A band gap target and a screen of sheets that contain bismuth

To find a crystal among 9 sheets that contain bismuth with a band gap of 1.94 eV (within 0.06 eV), I calculated candidates one at a time using LAK in VASP. The table below lists the mean nearest-neighbour distance of each candidate, as known from earlier calculations.

```
candidate  mean nearest-neighbour distance (Å)
Bi2BrCl5                                 2.763
GeBi2Te4                                 3.073
SrBiTe2F                                 2.820
Bi2S3                                    2.809
BiSbTe2S                                 2.981
Bi2Te3                                   3.163
AgBiCl4                                  2.744
Bi2Se3                                   2.944
BiSbTe2Se                                3.073
```

Among sheets that contain bismuth, a larger mean nearest-neighbour distance mostly goes with a smaller band gap, at least in earlier results. That is a useful guide here. The first candidate is Bi2BrCl5, and its band gap comes out as 3.83 eV. To bring the value down, Bi2Te3 is next, as its mean nearest-neighbour distance is larger (3.163 Å). The result is 1.25 eV. To bring the value up, Bi2Se3 is next, as its mean nearest-neighbour distance is smaller (2.944 Å). The result is 1.39 eV. With the last result too low, Bi2S3 follows (mean nearest-neighbour distance 2.809 Å, which is smaller), and it gives 1.67 eV. So the search ends without a match. Going by the results so far and the rule that guided the search, the crystal we want should have a mean nearest-neighbour distance between 2.763 Å and 2.809 Å, but none of the untried candidates lies in that window. The closest I got was Bi2S3, at 1.67 eV.